The question here is which of 16 crystals that contain cadmium has an effective electron mass of 0.35 mₑ, within 0.02 mₑ. I calculated the effective electron mass for one candidate at a time with TPSS in VASP. The crystal structures were relaxed beforehand with a different method, PBEsol.

Earlier calculations give the band gap for every candidate, as shown below.

```json
[
  {"candidate": "ZnCdTe2", "structure": "P3m1", "band gap (eV)": 1.03},
  {"candidate": "Na4MgCdCl8", "structure": "P2/m", "band gap (eV)": 4.45},
  {"candidate": "Cd2Sb2O7", "structure": "Fd-3m", "band gap (eV)": 0.66},
  {"candidate": "Cd3SeS2", "structure": "Cm", "band gap (eV)": 1.14},
  {"candidate": "Sc2CdO4", "structure": "spinel", "band gap (eV)": 2.99},
  {"candidate": "CdZnS2", "structure": "P3m1", "band gap (eV)": 1.64},
  {"candidate": "CdMoSiO6", "structure": "P312", "band gap (eV)": 1.89},
  {"candidate": "Ta2Cd2O7", "structure": "Fd-3m", "band gap (eV)": 2.20},
  {"candidate": "Zn3CdO4", "structure": "P-43m", "band gap (eV)": 0.34},
  {"candidate": "Cd5Te4S", "structure": "R3m", "band gap (eV)": 0.56},
  {"candidate": "Mg3Cd2Te2Se3", "structure": "R3m", "band gap (eV)": 0.78},
  {"candidate": "ZnGa4CdO8", "structure": "F-43m", "band gap (eV)": 2.11},
  {"candidate": "Cd5Te4Se", "structure": "R3m", "band gap (eV)": 0.64},
  {"candidate": "ZnCdSe2", "structure": "P3m1", "band gap (eV)": 0.98},
  {"candidate": "Cd10Te8SeS", "structure": "Pm", "band gap (eV)": 0.60},
  {"candidate": "CdPbSe2", "structure": "R-3m", "band gap (eV)": 0.49}
]
```

In earlier results for crystals that contain cadmium, those with a larger band gap mostly had a larger effective electron mass. I relied on this when choosing the next candidate.

1. A first calculation for CdZnS2 gave 0.16 mₑ.
2. The value was too low. Ta2Cd2O7 has a larger band gap (2.20 eV) and gave 0.31 mₑ.
3. This is too low, so I turned to a crystal with a larger band gap: Sc2CdO4, whose band gap is 2.99 eV. It gave 0.36 mₑ.

This crystal is the one that was sought, and the search ended after three runs.